Which of 11 crystals of four elements has a mean nearest-neighbour distance of 2.455 Å, to within 0.020 Å? Calculations with revPBE+D3(BJ) in CP2K, one candidate at a time, answer this. The mean atomic mass of all candidates is already available, as shown in the following table.

| candidate | structure | mean atomic mass (u) |
|---|---|---|
| Zn2GeP2Cl2 | C2 | 48.0 |
| Hg3Pb5Se4S4 | R3m | 130.1 |
| AlGa2InSe6 | R3 | 75.5 |
| SrHg2SnO5 | P3m1 | 76.4 |
| GaInSbAs | Pmm2 | 95.3 |
| Hg4Te2SeS | Pm | 146.1 |
| BiSb3Te5Se | R3m | 129.1 |
| Cs2InAgCl6 | Fm-3m | 70.1 |
| Ca4SbPO | I4mm | 47.0 |
| GaBPN | P-6m2 | 31.4 |
| AlGaIn2Se6 | P-6m2 | 80.0 |

In earlier work on crystals of four elements, the mean nearest-neighbour distance has generally been larger where the mean atomic mass is higher, so we pick candidates with that in mind.

For BiSb3Te5Se, the first candidate, the calculated mean nearest-neighbour distance is 3.001 Å.

Too high, then, so we look for a lower mean atomic mass and pick Cs2InAgCl6 (70.1 u). The result is 2.816 Å.

The result is too high. Choosing a lower mean atomic mass, we take GaBPN, whose mean atomic mass is 31.4 u, and get 1.845 Å.

The linear estimate from the last two results is a mean atomic mass of about 55.7 u. The closest remaining candidate is Zn2GeP2Cl2, at 48.0 u, which gives 2.314 Å.

Across four runs, nothing turned up. The results and the search rule together point to a mean atomic mass somewhere between 48.0 u and 70.1 u, and no remaining candidate has a value there. Of those calculated, Zn2GeP2Cl2 came closest, with 2.314 Å.